Among 14 films that contain tantalum, we look for one with an ionisation energy of 8.248 eV, within 0.200 eV, calculating the ionisation energy with r2SCAN in VASP 6.6.1 for one candidate at a time. Earlier calculations give the band gap for every candidate, as summarised in the following table.

\begin{tabular}{lrrr}
\hline
candidate & crystal structure & film & band gap (eV) \\
\hline
Sr2TaGaO6(100) & I4/m & 11.1 Å & 3.76 \\
ScTaO4(010) & P-1 & 15.3 Å & 2.93 \\
Zr2TaSiC4(11-20) & P3m1 & 6.8 Å & 0.22 \\
TaInO4(001) & P2/c & 7.8 Å & 3.17 \\
TaAlO4(001) & P2/c & 9.8 Å & 3.46 \\
Ta2ZnO6(001) & P4\_2/mnm & 9.2 Å & 3.32 \\
NaTaN2(11-20) & R-3m & 6.2 Å & 1.87 \\
Ta2O5(010) & Pmmn & 19.5 Å & 1.45 \\
Ba2YTaO6(110) & Fm-3m & 11.9 Å & 2.85 \\
LaTaSiGeO8(100) & I-4m2 & 6.9 Å & 3.37 \\
MgTaNbO6(100) & P-42\_1m & 9.5 Å & 3.28 \\
Sc2TaNbO8(001) & Immm & 3.4 Å & 2.57 \\
TaTlS3(010) & Pnma & 6.9 Å & 2.30 \\
TaNO(001) & P2\_1/c & 7.7 Å & 2.25 \\
\hline
\end{tabular}

We are guided by earlier results for films that contain tantalum, in which a larger band gap mostly came with a higher ionisation energy. First in line is Zr2TaSiC4(11-20). Its ionisation energy is 3.399 eV. To bring the result up, we pick a crystal with a larger band gap, namely MgTaNbO6(100) (3.28 eV), and obtain 8.302 eV. That result lies within the tolerance, which makes this crystal the one sought. The search took two runs in total.